The question addressed here is which of 10 gadolinium-doped crystals has a change in volume per atom of 3.91 %, within 0.10 %. The change in volume per atom is calculated for one candidate at a time with PBEsol in the unnamed plane-wave code.

For each candidate the distance to the site's neighbours is known from prior calculations, as set out below.

\begin{tabular}{lrrr}
\hline
candidate & crystal structure & defect & mean distance to neighbours (Å) \\
\hline
SrTiO3 & I4/mcm & Gd-doped, cell of 40 atoms & 2.151 \\
TiN & rock salt & Gd-doped, cell of 32 atoms & 2.240 \\
MoN & P6\_3/mmc & Gd-doped, cell of 32 atoms & 2.312 \\
W & bcc & Gd-doped, cell of 32 atoms & 2.797 \\
PbTe & rock salt & Gd-doped, cell of 32 atoms & 3.139 \\
HfN & rock salt & Gd-doped, cell of 32 atoms & 2.336 \\
LiNbO3 & R3c & Gd-doped, cell of 40 atoms & 2.191 \\
WSi2 & I4/mmm & Gd-doped, cell of 27 atoms & 2.717 \\
BaTiO3 & Amm2 & Gd-doped, cell of 40 atoms & 2.197 \\
Rh & fcc & Gd-doped, cell of 27 atoms & 2.730 \\
\hline
\end{tabular}

Among gadolinium-doped crystals, previous calculations indicate that a larger distance to the site's neighbours generally accompanies a smaller change in volume per atom. The search is directed accordingly.

The initial candidate, Gd-doped WSi2, gives a value of 3.79 %. Since the value falls short of the target, the search turns to a crystal with a smaller distance to the site's neighbours, namely Gd-doped HfN (2.336 Å). The result is 1.47 %. For Gd-doped HfN, the result moved away from the target in spite of the rule of thumb. Evidently the distance to the site's neighbours is not all that matters, and further candidates are considered. As the result is too low, Gd-doped SrTiO3 is chosen next, its distance to the site's neighbours of 2.151 Å being smaller. It produces 3.89 %. With this value the search is complete, as this crystal meets the requirement.